## Screening crystals that contain sodium for a wanted value of longitudinal speed of sound

I search 9 crystals that contain sodium for a longitudinal speed of sound of 6.1 km/s, allowing 0.1 km/s. One candidate at a time, I compute the longitudinal speed of sound with PET-OMat-S in UPET.

The table lists the mean atomic mass, which I already have for all candidates.

```
candidate          mean atomic mass (u)
NaNbO3 (R3c)                      32.78
NaNbCrS4 (P2/m)                   42.30
KNa2Bi (Heusler)                  73.51
Na2WSnO6 (R-3)                    44.45
Na3SbSe4 (I-43m)                  63.33
Na4Ag5P3 (P-1)                    60.35
Na3AuCl4 (I4/mmm)                 50.97
Na2CoSnO4 (C2/m)                  35.95
NaFeS2O8 (C2/m)                   22.58
```

Among crystals that contain sodium, a higher mean atomic mass has mostly gone with a lower longitudinal speed of sound in earlier results, and this guides my choice.

The first candidate is Na2CoSnO4. Its longitudinal speed of sound is 5.9 km/s. Too low. I move to a lower mean atomic mass and choose NaNbO3 (32.78 u), which gives 6.1 km/s. That matches the target of 6.1 km/s within the tolerance, so I stop here.